The task is to find, among 12 crystals of space group C2/m, one with an electronic permittivity of 5.781 within 0.300. Each candidate is calculated in turn with PBE in Quantum ESPRESSO. Earlier calculations give the following values of band gap for the candidates.

```
candidate	band gap (eV)
MgH4Cl2O2	5.335
MgV2O6	2.446
Hf3SiO8	2.830
HfSi3O8	3.499
Rb4PdPtC4	1.316
CaV2O6	2.716
Y2ScInN4	0.971
Na2CO3	3.839
Sc3AlGa2N6	1.304
YAlN2	1.971
SiGe3O8	1.928
Y3InN4	1.075
```

Among crystals of space group C2/m, a larger band gap has mostly gone with a lower electronic permittivity in earlier results, so the search uses this as a guide. The first candidate is SiGe3O8, with an electronic permittivity of 4.279. To bring the value up, Sc3AlGa2N6 is taken next, since its band gap is smaller (1.304 eV). The result is 8.621. Above the target: a larger band gap is needed, and Rb4PdPtC4, at 1.316 eV, gives 5.690. Here the crystal meets the target of 5.781, and no further candidates need checking.